### Matching a required maximum atomic spin moment within crystals of four elements

Which of 14 crystals of four elements has a maximum atomic spin moment of 4.135 μB, within 0.100 μB? The maximum atomic spin moment is calculated with AM05 in VASP for one candidate at a time.

Earlier calculations provide the volume per atom for all candidates. These values are collected below.

```
candidate   structure  volume per atom (Å³)
La2MnCoO6         R-3                 11.32
MnCoNiPt         Pmmm                 11.79
MnFe2NiPt2     P4/mmm                 12.82
Mn2CoRhGe2      P-6m2                 12.68
LiTl2FeF6       P-3m1                 15.67
MnCoAgGe        F-43m                 13.42
AlInFe6C2       Fm-3m                 10.63
K2LiFeF6        P-3m1                 14.70
K2LiFeH6       P4/mmm                 11.38
Mn2CoIrGe2      P-6m2                 12.87
MnFe2PdPt2     P4/mmm                 13.56
MnFeCo3Ni3       P4mm                 10.49
TiNbAl2Co4     P4/mmm                 12.35
FeCo3Ni3Pt       P4mm                 11.10
```

The choice of candidates is guided by earlier results for crystals of four elements, in which a larger volume per atom mostly coincides with a larger maximum atomic spin moment.

1. The first candidate is Mn2CoRhGe2, with a maximum atomic spin moment of 2.804 μB.
2. This result is too low, so the next candidate has a larger volume per atom: K2LiFeF6, with 14.70 Å³. It gives 4.106 μB.

This is the crystal that was looked for, and the search ends.